**Target longitudinal speed of sound among crystals of three elements**

Among 9 crystals of three elements, the workflow seeks one with a longitudinal speed of sound within 0.1 km/s of 6.5 km/s, calculating the longitudinal speed of sound with PET-OMat-S in UPET for one candidate at a time. Candidates and their known mean atomic mass:

```
candidate,mean atomic mass (u)
AlCu2Mo3 (P4/mmm),73.7
Nb3MoO8 (Cmmm),41.9
HfZn2Ga (P4/mmm),94.7
In2MoO6 (P-31m),46.8
Zn4CdO5 (I-4m2),45.4
Ag2AuSb (P3m1),133.6
VPbO4 (Cmmm),53.7
AlCuSn (Ima2),69.7
Al4AsP3 (Pm-3m),34.5
```

For crystals of three elements, the longitudinal speed of sound is mostly lower where the mean atomic mass is higher, according to earlier results. The next candidate is chosen on this basis. Nb3MoO8 comes first and gives 7.3 km/s. Too high. A candidate with a higher mean atomic mass is next, VPbO4 (53.7 u), which gives 6.0 km/s. From a straight line through the last two runs, the target lies near a mean atomic mass of 49.2 u. In2MoO6 (46.8 u) is nearest among the rest and gives 6.7 km/s. After three runs, the search stops with no crystal found. The results and the guiding rule place the required mean atomic mass between 46.8 u and 53.7 u. None of the remaining candidates lies there, and the nearest value obtained is 6.7 km/s, for In2MoO6.